On the biaxial strain in the (111) plane required for a target maximum zone-centre phonon frequency without LO shift in HgSe (zinc blende)

Calculations with PBE in the unnamed plane-wave code serve to establish the biaxial strain in the (111) plane at which HgSe (zinc blende) attains a maximum zone-centre phonon frequency without LO shift of 118.29 cm⁻¹, within 0.50 cm⁻¹. The available runs are restricted to the settings -2.4, -1.2, 0, +1.2 and +2.4 %.

A first calculation at 0 % gives 110.03 cm⁻¹. This is below the target, and a single run does not show in which direction to move. A second run is therefore made at -2.4 %. It gives 118.35 cm⁻¹. This meets the target within the tolerance, and the search is concluded. Interpolation between the runs places exactly 118.29 cm⁻¹ at about -2.38 %.